Among 11 films with (11-20) faces that contain antimony, we search for one with an ionisation energy of 3.43 eV within 0.07 eV. Candidates are computed one by one using LDA in SIESTA. All structures had previously been relaxed at the PBEsol level.

Previously calculated values of the band gap for all candidates are collected in the table that follows.

```
candidate           crystal structure   film  band gap (eV)
Al3In2SbAs4(11-20)                R3m  4.2 Å            1.7
In3SbAs2(11-20)                  P3m1  6.6 Å            0.3
AuGe2SbTe5(11-20)                P3m1  4.2 Å            0.4
InBSbN(11-20)                     R3m  3.6 Å            1.3
Al4GaSb5(11-20)                   R3m  8.7 Å            0.7
Y2Ni2BiSb(11-20)                  R3m  4.5 Å            0.5
Li4CuAuSb2(11-20)                 R3m  9.0 Å            0.1
Al4GaSb2As3(11-20)                R3m  8.3 Å            0.8
AlGaSbP(11-20)                   P3m1  8.2 Å            1.2
AlGaIn2Sb4(11-20)                P3m1  8.9 Å            1.0
AlGaInSb3(11-20)                 P3m1  4.4 Å            1.2
```

Within films with (11-20) faces that contain antimony, previous results link a larger band gap mostly to a higher ionisation energy. The next candidate is chosen with this in mind.

1. We begin with In3SbAs2(11-20), obtaining 4.93 eV.
2. Next is Li4CuAuSb2(11-20), whose band gap of 0.1 eV is smaller. Its result is 3.43 eV.

Since this agrees with the target of 3.43 eV, the search ends with this crystal.